We want the biaxial strain in the (0001) plane at which PtBi2 (P31m) has a volume per atom of 26.88 Å³, give or take 0.03 Å³. I used PBE in Quantum ESPRESSO 7.5 to find it. I can only run it at -3, -2, -1 and 0 %.

The first run, at 0 %, gives 27.09 Å³.

The current value is too high. The relevant fact here is that stretching a crystal usually gives it more volume. Following it, the next setting is −2 %. That run gives 26.70 Å³.

A straight line through the last two runs reaches the target at about −1.1 %. The nearest available setting is −1 %, which gives 26.89 Å³.

That is within the tolerance, so the search stops here.

Below are all the runs I just described, in the order they were made.

| strain (%) | volume per atom (Å³) |
|---|---|
| 0 | 27.09 |
| −2 | 26.70 |
| −1 | 26.89 |